The objective is a mean nearest-neighbour distance of 2.8453 Å for AlGa (C2/m), to within 0.0010 Å, by adjusting the biaxial strain in the (001) plane. Each run is a MACE-MPA-0 calculation in MACE 0.3.16. Calculations are available only at the following settings: 0, +1, +2 and +3 %.

The starting point is 0 %. The result there is 2.8629 Å.

With the first run at the limit of the range giving too high a value, the remaining settings all lie on one side of it. Of these, +2 % is taken next. The result is 2.8455 Å.

This is within the tolerance of the target, and the search ends.